Let's find which pressure brings the mean nearest-neighbour distance of In2Ag9Au (Cmmm) to 2.8948 Å, within 0.0050 Å. The calculations use PET-OMat-S in UPET. We can only run the calculation at a fixed set of settings, namely 0, 3, 6 and 12 GPa.

We start at 3 GPa and get 2.9182 Å.

The value so far is too high. We know that pressure usually brings the atoms closer together, so the next setting should lie on the side that corrects this. That points to 12 GPa, which gives 2.8521 Å.

A linear estimate from the last two points puts the target near 6.2 GPa. So we go to 6 GPa, the closest available setting, and get 2.8934 Å.

That meets the target of 2.8948 Å within the tolerance. The search took three runs in total.